For RuAs2 (Pnnm), the pressure was sought at which the lattice parameter b equalled 6.118 Å to within 0.003 Å. All runs used PBEsol in Quantum ESPRESSO 7.5. The available runs covered 0, 2, 4 and 6 GPa, and nothing in between or beyond.

The starting point was 0 GPa. The result was 6.177 Å. The last result was too high. The next setting, 4 GPa, was chosen on the side indicated by the fact that pressure usually shortens the lattice parameters. It gave 6.137 Å.

A straight-line estimate through the last two results gave roughly 5.9 GPa. Rounded to the nearest available setting, 6 GPa, this yielded 6.119 Å. This was within the tolerance, and the search ended after three runs.